Which of 11 crystals of space group P-43m has a density of 6.084 g/cm³, within 0.100 g/cm³? To answer this, candidates are calculated one after another with r2SCAN in GPAW 26.7.0.

For every candidate, the mean atomic mass is known beforehand, as shown below.

```
candidate,mean atomic mass (u)
Al4As3P,45.5
In4As3P,89.4
BaNa3LuSe4,77.5
Mg4Te3Se,69.9
ZnCd3O4,58.3
GeSn3Pb4,157.2
Al4SbP3,40.3
Al3GaSb4,79.7
TaCu3Te4,110.2
SiGe7,67.1
Si5Ge3,44.8
```

Earlier results for crystals of space group P-43m show that those with a higher mean atomic mass mostly have a higher density. This was used to guide the choice of the next candidate. The first candidate is Al4SbP3, and its density comes out as 2.968 g/cm³. The value lies below the target. The next candidate, TaCu3Te4, has a higher mean atomic mass of 110.2 u and gives 6.908 g/cm³. A straight line through the last two results puts the target at a mean atomic mass of about 95.6 u. Of the remaining candidates, In4As3P comes nearest (89.4 u), and it gives 5.370 g/cm³. The target was 6.084 g/cm³. Judging by the results and the guiding rule, this requires a mean atomic mass from 89.4 u to 110.2 u. No candidate left to try has a value in this window, so the search stops. The nearest value found was 5.370 g/cm³, for In4As3P.